Among 10 silicon-doped crystals that contain arsenic, we look for a substitution energy of 1.025 eV. A deviation of up to 0.020 eV is accepted. Candidates are calculated one by one with MACE-MPA-0, using MACE. Earlier calculations give the change in volume per atom of each candidate:

```
candidate      crystal structure                                                             defect  change in volume (%)
Ga2InSbAs2                  Imm2  Si-doped, −1% biaxial strain in the (001) plane, cell of 30 atoms                 -0.37
AlIn2As3                   I-4m2                                         Si-doped, cell of 30 atoms                  0.06
GaInSbAs                    Pmm2                                         Si-doped, cell of 32 atoms                 -0.28
YAs                    rock salt                                         Si-doped, cell of 32 atoms                  0.08
Al4Ga2Sb3As2P                 Pm                                         Si-doped, cell of 24 atoms                 -0.79
AlGaIn2Sb3As                  Cm                                         Si-doped, cell of 32 atoms                 -1.68
Ga2In3Sb3As2                  Cm                                         Si-doped, cell of 30 atoms                 -0.89
Ga4Sb3As                     R3m                                         Si-doped, cell of 32 atoms                 -0.65
Al2In4Sb3As3                P3m1                                         Si-doped, cell of 36 atoms                 -1.53
Al4GaSb2As3                  R3m                                         Si-doped, cell of 30 atoms                 -1.55
```

Earlier results for silicon-doped crystals that contain arsenic give a useful rule. A larger change in volume per atom mostly comes with a higher substitution energy. So the change in volume per atom guides the choice.

1. We start with Si-doped Ga2In3Sb3As2. The result is 0.809 eV.
2. Below the target. Next candidate: Si-doped Ga2InSbAs2, with a larger change in volume per atom of -0.37 %. Result: 0.983 eV.
3. From a straight line through the two most recent points, a change in volume per atom of about -0.24 % is expected to meet the target. Among those left, Si-doped GaInSbAs (-0.28 %) is nearest, and its result is 1.030 eV.

So the search ends with this crystal, close enough to 1.025 eV.